## Biaxial strain in its plane and the film height of In2SeS (single layer)

For In2SeS (single layer), the biaxial strain in its plane is varied until the film height lies within 0.01 Å of 5.17 Å. The film height at each setting is calculated with PBEsol in VASP. Runs are available only at -1.2, 0, +1.2 and +2.4 %.

Run 1 at -1.2 %: 5.30 Å. The first result, obtained at the outermost setting, exceeds the target. All remaining settings therefore lie in one direction, and the next run, with +1.2 %, gives 5.20 Å. From the last two runs, a straight line places the target at roughly +1.9 %, so the nearest available setting, +2.4 %, is run next and gives 5.15 Å. The search ends without a match. Results for +1.2 % and +2.4 %, adjacent settings, lie on either side of 5.17 Å, both outside the tolerance. The nearest is +2.4 % at 5.15 Å. Interpolating linearly gives about +1.9 %.